Finding the share of Sr replaced by Ca at which SrTe (rock salt) reaches a given entropy at 298 K

The task is to determine at which share of Sr replaced by Ca the entropy at 298 K of SrTe (rock salt) comes to 40.4 J/(K·mol of atoms) within 0.3 J/(K·mol of atoms). Each run is a PBEsol calculation in Quantum ESPRESSO 7.5. The setting cannot be varied freely here, because results can be obtained at 0, 25, 50, 75 and 100 % and at no other values.

The first run, at 25 %, gives 44.8 J/(K·mol of atoms). We are above the target and do not yet know the direction to move in, so we calculate at 75 % as well and get 42.1 J/(K·mol of atoms). The value moved the right way, though not far enough. A run further on, at 100 %, gives 40.4 J/(K·mol of atoms). The result lies within the tolerance, and the search for 40.4 J/(K·mol of atoms) is complete after three runs.